This search asks which of 14 crystals of space group Pmc2_1 reaches a mean nearest-neighbour distance of 2.4219 Å, with a tolerance of 0.0300 Å. The calculations use PET-OMAD-S in UPET and treat the candidates one by one.

We already know the mean atomic mass for all candidates, and it is listed below.

| candidate | mean atomic mass (u) |
|---|---|
| TiPt2Si | 117 |
| CoNiSi2 | 43 |
| ZnCuS2 | 48 |
| TiPdSi2 | 53 |
| YNbSi2 | 59 |
| AgAuHg2Te2I2 | 152 |
| Pt2MoSi3 | 95 |
| GaInN2 | 53 |
| GePbSeS | 98 |
| FeNiB2 | 34 |
| Zr2WMoSi4Ge4 | 72 |
| SiGeSn2N4 | 49 |
| CaF2 | 26 |
| Pd2SiGe | 78 |

Earlier work on crystals of space group Pmc2_1 shows a trend that helps here, since a higher mean atomic mass tends to come with a larger mean nearest-neighbour distance. Following this trend, we can pick the next candidate more sensibly.

A first calculation for YNbSi2 gives 2.5711 Å. To bring the value down toward the target, we pick a crystal with a lower mean atomic mass, namely CoNiSi2 with 43 u. It yields 2.2555 Å. The result is too low. Following our rule, we turn to TiPdSi2, which has a higher mean atomic mass of 53 u, and obtain 2.4469 Å. Since this result falls within the tolerance, we have found the crystal that matches 2.4219 Å, after three runs.